The aim is the strain along [0001] under uniaxial stress at which Nb2Mo2CN3 (P3m1) has a density of 8.360 g/cm³, within 0.008 g/cm³. Runs with MACE-MPA-0 in MACE 0.3.16 are used to find it. The available settings are limited to -2.4, -1.2, 0, +1.2 and +2.4 %.

The search starts at 0 %, which gives 8.376 g/cm³.

It is known that stretching a crystal usually lowers its density. The value so far being too high, +1.2 % was chosen next and gave 8.338 g/cm³. Settings 0 % and +1.2 % are neighbours, and the target of 8.360 g/cm³ lies between their results. Neither result falls within the tolerance. The closest is 0 %, with 8.376 g/cm³. A linear interpolation between the two reaches the target at about +0.5 %.